# A screen of films that contain selenium for a chosen ionisation energy

Which of 8 films that contain selenium has an ionisation energy of 5.279 eV, within 0.050 eV? The ionisation energy is calculated for one candidate at a time with PBEsol in Quantum ESPRESSO. For each candidate, the mean nearest-neighbour distance is already known from previous calculations and is listed below.

| candidate | crystal structure | film | mean nearest-neighbour distance (Å) |
|---|---|---|---|
| Cd3Se2S(10-10) | – | 11 Å, S at the surface | 2.53 |
| KTiSe2(11-20) | R3m | 3.7 Å | 2.70 |
| MgCd3Se2S2(010) | Cm | 6.3 Å | 2.48 |
| Sc2GeTe2Se2(100) | Imm2 | 5.6 Å | 2.61 |
| Sc2GeTe3Se(100) | Imm2 | 14.3 Å | 2.70 |
| Cd5Te2SeS2(11-20) | R3m | 6.5 Å | 2.59 |
| Pb5Se2S3(11-20) | R-3m | 8.5 Å | 2.76 |
| Zn2CdSe3(11-20) | P3m1 | 6.1 Å | 2.43 |

For films that contain selenium, earlier results indicate that the ionisation energy is mostly lower where the mean nearest-neighbour distance is larger. The search uses this to decide which candidate to try.

The first crystal to be calculated is Sc2GeTe3Se(100), and the result is 4.694 eV. Because the value is too low, the search turns to Sc2GeTe2Se2(100), which has a smaller mean nearest-neighbour distance (2.61 Å). The calculation gives 4.717 eV. To bring the value up, the next candidate should have a smaller mean nearest-neighbour distance. The choice is Cd3Se2S(10-10), at 2.53 Å, which gives 5.837 eV. From the last two points, a straight line predicts a mean nearest-neighbour distance of roughly 2.57 Å. The nearest remaining crystal is Cd5Te2SeS2(11-20), with 2.59 Å. It yields 5.515 eV. The search ends here without a match. Judging by the results so far and the rule that guided the search, the wanted crystal should have a mean nearest-neighbour distance between 2.59 Å and 2.61 Å, yet none of the untried candidates falls in that range. The closest result came from Cd5Te2SeS2(11-20), at 5.515 eV.